For ZnSiO3 (Cm), we look for the biaxial strain in the (001) plane at which the mean nearest-neighbour distance comes to 1.7574 Å, allowing a deviation of 0.0009 Å. Each run uses rigid-ion Morse in LAMMPS. Calculations are available only at the following settings: -2, -1, 0, +1 and +2 %.

A first calculation at 0 % returns 1.7487 Å.

So far the result is too low. We know that stretching a crystal usually moves its atoms apart. Following that, the next run uses +1 % and yields 1.7533 Å.

The linear estimate from the last two runs is about +1.9 %. Taking the nearest setting, +2 %, we find 1.7574 Å.

This is within the tolerance, so the search ends.